PBE0 calculations in VASP are used to find at which pressure the minimum direct gap of Sc2BeP2S (P-6m2) equals 2.612 eV, within 0.010 eV. The crystal structures had been relaxed with r2SCAN before these calculations. Calculations can be carried out only at the following settings: 0, 1.5, 3 and 6 GPa.

The search starts at 0 GPa, which gives 2.691 eV. With the first run at the end of the available range and its result too high, all remaining candidates lie on one side. 3 GPa is tried next and gives 2.549 eV. From a linear estimate through the last two runs, the target lies near 1.7 GPa. The run at 1.5 GPa, the closest available, gives 2.619 eV. This meets the target of 2.612 eV within the tolerance, and no further runs are needed after three runs.